The aim is the strain along [1-100] under uniaxial stress at which Sc3InN4 (R-3m) has a transverse strain of 0.166 %, within 0.030 %. Runs with PBE in VASP 6.6.1 are used to find it. Runs are available only at -1.5, -0.75, +0.75 and +1.5 %.

At +1.5 %, the first result is -0.302 %. It is known that a crystal that is stretched in one direction usually shrinks across it. The value so far being too low, +0.75 % was chosen next and gave -0.154 %.

A linear estimate from the last two results puts the target near -0.87 %. The closest setting is -0.75 %, which gives 0.161 %. This meets the target of 0.166 % within the tolerance, and the search stops after three runs.